The question is at which pressure the lattice parameter a of Ga2InP3 (R3) reaches 6.890 Å, within 0.007 Å. Calculations with GFN1-xTB in tblite 0.8.0 are used to answer it. No settings other than 0, 1.5, 3 and 4.5 GPa could be computed in this series.

At 0 GPa, the result was 6.980 Å. Given that pressure usually shortens the lattice parameters, a value that is too high indicates on which side the next setting should lie. Accordingly, 1.5 GPa was chosen and gave 6.932 Å. A straight line through the last two runs reaches the target at about 2.8 GPa. The nearest available setting, 3 GPa, gave 6.888 Å. The target is thus met within the tolerance, and the search concludes.

All runs mentioned so far are summarised below, in the order they were made.

| pressure (GPa) | a (Å) |
|---|---|
| 0 | 6.980 |
| 1.5 | 6.932 |
| 3 | 6.888 |